# Finding the thickness of a hydrogen-capped film with (100) faces that gives Ge (P4_32_12) a target band gap

Using r2SCAN in GPAW 26.7.0, we looked for the thickness of a hydrogen-capped film with (100) faces at which the band gap of Ge (P4_32_12) equals 1.673 eV to within 0.020 eV. The settings open to us are 5.9, 8.9, 11.9 and 14.8 Å, and no runs are possible in between.

The search begins at 8.9 Å, where the value is 1.388 eV. The value is too low, and one run cannot show which direction helps, so we add a run at 5.9 Å, giving 1.661 eV. That is close enough to the target of 1.673 eV, and no further runs are needed.